This section determines the strain along [0001] under uniaxial stress that brings the minimum direct gap of Mg2SiO4 (P-3m1) to 4.74 eV, to within 0.01 eV, using PBEsol as implemented in the unnamed code. Calculations are available only at the settings -1, 0, +1 and +2 %.

At 0 %, the first calculation yields 4.68 eV. The first result falls short of the target. To learn which way the value changes, a second run is made at −1 %, and it yields 4.74 eV. This is close enough to the target of 4.74 eV, and the search stops.